This section determines the strain along [0001] under uniaxial stress for which the density of Zn3Cd2Se2S3 (R3m) is 4.892 g/cm³ within 0.006 g/cm³. All runs use r2SCAN in VASP. Runs are available at -3, -1.5, 0, +1.5 and +3 % and at no intermediate or further settings.

The first calculation is done at 0 % and gives 4.849 g/cm³.
Because stretching a crystal usually lowers its density, a value that is too low indicates which side to search. The next setting was -3 %, and the result was 4.906 g/cm³.
The target lies between the results at -3 % and 0 %, so the next run is at -1.5 %, between them. It gives 4.877 g/cm³.
The results for the neighbouring settings -3 % and -1.5 % enclose 4.892 g/cm³, but both miss it by more than the tolerance. The search therefore finds no suitable setting. The closest value is 4.906 g/cm³ for -3 %, and a straight line between the two results gives about -2.3 %.